## A crystal with the wanted transverse speed of sound among crystals that contain titanium

The task is to find, among 15 crystals that contain titanium, one with a transverse speed of sound of 2.4 km/s within 0.1 km/s. The transverse speed of sound is calculated with PET-OMat-S in UPET 0.3.1, candidate by candidate. For each candidate, the mean nearest-neighbour distance from earlier calculations is listed below.

```
candidate   structure  mean nearest-neighbour distance (Å)
Hf3TiMo8        P-4m2                                 2.80
HfTi2C2N         I4mm                                 2.13
TiMnO4           Cmmm                                 1.93
HfTiC            Cmmm                                 2.19
TiCo2Hg       Heusler                                 2.63
Ti6CoNi2W3       Cmmm                                 2.65
Zr2TiMoN4        P3m1                                 2.23
HfTi2C2N        P-3m1                                 2.19
TiAl5Rh        P4/mmm                                 2.59
TiMoSi           P3m1                                 2.53
Hf2Ti5N7         C2/m                                 2.15
TiAl2Co          R-3m                                 2.57
TiFe2RuO6          R3                                 1.97
TiO2             Pbcn                                 1.88
TiCoCuRu         P4mm                                 2.54
```

Among crystals that contain titanium, a larger mean nearest-neighbour distance has mostly gone with a lower transverse speed of sound in earlier results, and the choice follows this.

Starting with HfTi2C2N (P-3m1), we obtain a transverse speed of sound of 4.6 km/s. The result is above the target, so the next candidate has a larger mean nearest-neighbour distance. Hf3TiMo8, at 2.80 Å, gives 2.4 km/s. This crystal fits the target within tolerance, so the search stops here.